The question here is at which biaxial strain in the (001) plane the density of Zr2Ni (I4/mcm) reaches 7.423 g/cm³, within 0.010 g/cm³. We answer it with EAM calculations in LAMMPS. Calculations are possible at 0, +1, +2 and +3 %, and at no other settings.

At 0 %, the first calculation comes out at 7.506 g/cm³. The result so far is too high. Since stretching a crystal usually lowers its density, the next run moves to +2 %, which gives 7.383 g/cm³. From the last two runs, a linear estimate lands at about +1.3 %. The closest setting we have is +1 %. There the value is 7.446 g/cm³. Neither +1 % nor +2 % gives a result within the tolerance, although the target 7.423 g/cm³ lies between them and no setting sits in between. We report +1 % as the closest, with 7.446 g/cm³. Drawing a straight line between the two results suggests the target would be reached near +1.4 %.

The runs described above are collected below in the order they were made.

\begin{tabular}{lr}
\hline
strain (\%) & density (g/cm³) \\
\hline
0 & 7.506 \\
2 & 7.383 \\
1 & 7.446 \\
\hline
\end{tabular}